### Selecting from crystals that contain bismuth by target volume per atom

The aim is to find, among 12 crystals that contain bismuth, one with a volume per atom of 29.7 Å³, to within 0.6 Å³. The volume per atom is calculated with MACE-MPA-0 in MACE, one candidate at a time. Known values of mean atomic mass for all candidates are as follows.

```
candidate	mean atomic mass (u)
Li3Bi (P6_3/mmc)	57.4
GeBi4 (I4/mmm)	181.7
YBi2ClO4 (P4/mmm)	75.8
RuPb2BiO6 (Fm-3m)	82.0
YPtBi (half-Heusler)	164.3
ZrInCuBi (P4/nmm)	119.6
ScAlBi2O6 (R-3)	58.6
GaBiO3 (C2/m)	65.3
GaPbBiTe4 (I-4m2)	142.3
LaBi2BrO4 (P4/mmm)	87.6
NaBiP2Se6 (P2_1)	76.8
Al4BiSbP2 (Pmm2)	62.6
```

The choice is guided by earlier results for crystals that contain bismuth: where the mean atomic mass is higher, the volume per atom is mostly larger too.

Starting with GaBiO3, the calculated volume per atom is 15.0 Å³. Too low, so the search moves to a higher mean atomic mass and takes YPtBi, with 164.3 u. The result is 25.5 Å³. That is too low. The next candidate has a higher mean atomic mass: GeBi4 (181.7 u), which gives 29.7 Å³. That matches the target of 29.7 Å³ within the tolerance, so this is the crystal looked for, found after three runs.